# Finding the strain along [0001] under uniaxial stress that gives ZrTiGe2O6 (R3m) a chosen volume per atom

We want to find the strain along [0001] under uniaxial stress at which ZrTiGe2O6 (R3m) has a volume per atom of 13.26 Å³, give or take 0.02 Å³. To find it, we run optB88-vdW calculations in CP2K. The available settings are limited to -2.4, -1.2, 0, +1.2 and +2.4 %.

The first run, at +1.2 %, gives 13.55 Å³. Our current value is too high, and stretching a crystal usually gives it more volume. The search therefore moves to 0 %, which gives 13.45 Å³. A linear estimate from the last two runs points to about -2.3 %. The nearest setting we can use is -2.4 %, and it gives 13.25 Å³. This is close enough to the target, and no further runs are needed.

Here is a summary of all the runs above, kept in the order in which they were carried out.

| strain (%) | volume per atom (Å³) |
|---|---|
| 1.2 | 13.55 |
| 0 | 13.45 |
| -2.4 | 13.25 |